The goal is an in-plane stress of 21.16 GPa for WMoN2 (Pmc2_1), with a tolerance of 2.00 GPa. We vary the biaxial strain in the (100) plane and calculate each case with r2SCAN in VASP 6.6.1. Only a fixed set of settings can be run: -3, -1.5, +1.5 and +3 %.

The search begins at +1.5 %, and this run gives 11.32 GPa. Here the result is too low. Since more stretching needs more tensile stress, we can tell where to look rather than guess. The next run uses +3 %, and it yields 21.27 GPa. We are now within the tolerance, and the search is complete. The runs can also be interpolated. This gives about +2.98 % as the setting for exactly 21.16 GPa.